### The volume per atom of Li2CN2 (I4/mmm) as a function of pressure

Our task is to find the pressure that brings the volume per atom of Li2CN2 (I4/mmm) to 11.66 Å³, within 0.08 Å³. Each trial is a calculation with PBEsol, run in Quantum ESPRESSO 7.5. Only a fixed set of settings can be run: 0, 3, 6 and 9 GPa.

The first run, at 9 GPa, gives 10.06 Å³. Here the result is too low. Since pressure lowers the volume per atom, we can tell where to look rather than guess. The next run uses 3 GPa, and it yields 10.99 Å³.

From the last two points, a straight line predicts the target at roughly -1.3 GPa. At 0 GPa, the nearest available setting, we get 11.63 Å³. This meets the target of 11.66 Å³ within the tolerance. The search took three runs.